Selecting from crystals of four elements by minimum direct gap

For 8 crystals of four elements, r2SCAN calculations in GPAW determine the minimum direct gap one crystal at a time until one matches 1.800 eV within 0.090 eV.

We already know the mean atomic mass of every candidate, as the following table shows.

```
candidate           mean atomic mass (u)
Zn3Pb3Te5Se (P3m1)                127.89
YMg2NbO6 (Cc)                      32.64
CaAl2SnO6 (R32)                    30.87
CaTiMoO6 (P312)                    31.10
YScAlN3 (Amm2)                     33.81
CaCdPF (P4/nmm)                    50.62
MgCdSeS (Pmm2)                     61.94
MgCd2Te2Se (P3m1)                  97.22
```

In earlier results, crystals of four elements whose mean atomic mass is higher mostly show a minimum direct gap that is smaller. The choice of candidates relies on this.

We start with MgCd2Te2Se, whose minimum direct gap comes out as 1.384 eV. Too low, so we choose CaCdPF, whose mean atomic mass is lower at 50.62 u. Its result is 1.610 eV. To raise the value, the next candidate is YScAlN3, with a lower mean atomic mass of 33.81 u. It gives 0.829 eV. The result for YScAlN3 moves away from the target, against the rule of thumb, so the mean atomic mass is not all that counts. Since the value is too low, we move to a lower mean atomic mass and calculate CaAl2SnO6 (30.87 u), which yields 1.765 eV. This is the crystal the search looks for, so the search stops.